**Choosing one of the crystals that contain lithium by its band gap**

The question here was which of the 9 crystals that contain lithium reaches a band gap of 2.1 eV to within 0.1 eV. I used MS2 in VASP and calculated the candidates one after the other. Earlier calculations give the volume per atom for every candidate. I list them below.

\begin{tabular}{lrr}
\hline
candidate & structure & volume per atom (Å³) \\
\hline
Li3P & P6\_3/mmc & 14.116 \\
Li2MgIn & Heusler & 18.387 \\
Li3Bi & P6\_3/mmc & 20.375 \\
CaLi2 & I4/mmm & 27.261 \\
Li2SnN2 & P-3m1 & 9.906 \\
Li2TaSbO6 & P4/m & 11.193 \\
BaLiBi & P6\_3/mmc & 32.937 \\
LiGa2Ru & Heusler & 13.294 \\
LiIn2Pt & Heusler & 17.119 \\
\hline
\end{tabular}

Among crystals that contain lithium, a larger volume per atom mostly goes with a smaller band gap, according to earlier results. This helped me decide which candidate to try. I started with LiGa2Ru, which gave 0.0 eV. To bring the result up, I went to Li2SnN2, which has a smaller volume per atom (9.906 Å³). Its result was 2.4 eV. From a linear estimate based on the last two results, the target should lie near a volume per atom of 10.329 Å³. The closest remaining candidate was Li2TaSbO6, at 11.193 Å³, which gave 2.3 eV. In the end, the search gave no crystal in the range I needed. My results and the search rule placed the wanted volume per atom between 11.193 Å³ and 13.294 Å³, and none of the candidates still open to me has a value there. The nearest result I obtained belongs to Li2TaSbO6, with 2.3 eV.